Which of the crystals that contain chlorine has the wanted density

Here we search 14 crystals that contain chlorine for a density of 2.542 g/cm³, allowing 0.100 g/cm³. The calculations use r2SCAN in the unnamed plane-wave code and treat one candidate at a time. Each candidate comes with a known mean atomic mass, listed here.

```
candidate,mean atomic mass (u)
Cs2InAgBr3Cl3 (Cmmm),83.46
Rb3W2Cl9 (P6_3/mmc),67.37
Ag4BrCl3 (P-43m),77.22
K2ICl (P4/mmm),60.14
LiAgCl2 (R-3m),46.43
Zn6As3BrCl2 (P31m),63.99
Cd2AgCCl (P4mm),76.03
Na3CrCl6 (P-31c),33.37
Cu5BrCl4 (I4/mmm),53.94
Li4BrCl3 (Pm-3m),26.75
CsSn2Cl5 (I4/mcm),68.45
In2BrCl (Amm2),86.25
Li4Br3Cl (Pm-3m),37.87
K4BrCl3 (Pm-3m),42.83
```

The choice is guided by what earlier results show for crystals that contain chlorine. Within this group, a higher mean atomic mass mostly comes with a higher density. Our starting candidate is Li4Br3Cl. Its density turns out to be 3.198 g/cm³. The result is above the target. We therefore choose a candidate with a lower mean atomic mass, namely Li4BrCl3 at 26.75 u, and obtain 2.506 g/cm³. This is close enough to the target, so we have found the crystal in question.